YSc2InN4 (P4/mmm): adjusting the biaxial strain in the (001) plane to set the density

Runs with PBEsol in Quantum ESPRESSO 7.5 were used to locate the biaxial strain in the (001) plane at which the density of YSc2InN4 (P4/mmm) equals 5.78 g/cm³ to within 0.01 g/cm³. Only -1, 0, +1 and +2 % are available as settings for the runs.

The first run, at 0 %, gives 5.86 g/cm³.

So far the value is too high. The next setting follows from the fact that stretching a crystal usually lowers its density, which points to +1 %. Its result is 5.78 g/cm³.

That meets the target within the tolerance, and the search ends there.